The task is to find the strain along [0001] under uniaxial stress at which Mg2Zn2CdO5 (R3m) has a band gap of 0.65 eV. A deviation of 0.01 eV is allowed. Each run uses PBEsol in Quantum ESPRESSO 7.5. Only a fixed set of settings is available. These are -3, -1.5, 0, +1.5 and +3 %.

We start at 0 %. The result is 0.61 eV.
Too low so far. A single run cannot show the direction. We therefore try −3 %, which gives 0.65 eV.
The value lies within the tolerance. We stop after two runs.